The task was to find the thickness of a film with (110) faces that brought the ionisation energy of CdS (zinc blende) to 6.619 eV, within 0.004 eV. Each run was an HSE06@PBE calculation done in GPAW. Before these calculations, the crystal structures had been relaxed with PBEsol. We could only run calculations at 6.2, 10.3, 14.4 and 18.5 Å, so we limited the search to these settings.

The first run, at 18.5 Å, gave 6.630 eV. We had started at one end of the range, and the result there was already too high. Because no setting lay further out on that side, the search could only continue in the other direction. The next run used 10.3 Å and returned 6.599 eV. We knew the target lay somewhere between 10.3 Å and 18.5 Å. So we ran 14.4 Å, between those two settings, and obtained 6.621 eV. That was close enough, and the search ended here.